A target minimum direct gap among crystals that contain potassium

Among 11 crystals that contain potassium, one with a minimum direct gap of 7.875 eV is sought, within 0.200 eV. The minimum direct gap comes from HSE06@PBE runs in GPAW, one candidate after the other. Atomic positions and cells were first relaxed with PBEsol.

The mean atomic mass of each candidate is already known:

```
candidate         structure  mean atomic mass (u)
K4PbI6                 Pbam                 102.3
K2SeI3Br3               R3m                  86.4
RbKAs2F12               P-1                  31.4
KLaO2              P6_3/mmc                  52.5
KTaO3                   R-3                  53.6
CsKPb2Cl6            P4/mmm                  79.9
RbKBrF                 Pmmm                  55.9
KZnF3      cubic perovskite                  32.3
K2BrCl               P4/mmm                  48.4
KAlF4                  Cmmm                  23.7
KIO3                 P2_1/m                  42.8
```

Earlier results for crystals that contain potassium suggest that a higher mean atomic mass usually comes with a smaller minimum direct gap. The search uses this. For KTaO3, the first candidate, the minimum direct gap comes out as 6.590 eV. Too low. Next comes KIO3, with a lower mean atomic mass of 42.8 u. Result: 4.135 eV. The result of KIO3 is further from the target, not closer. So more than the mean atomic mass is at work. The search goes on. Since the value is too low, RbKAs2F12 is tried next for its lower mean atomic mass of 31.4 u. It gives 7.785 eV. That matches 7.875 eV within the tolerance. The search stops after three runs.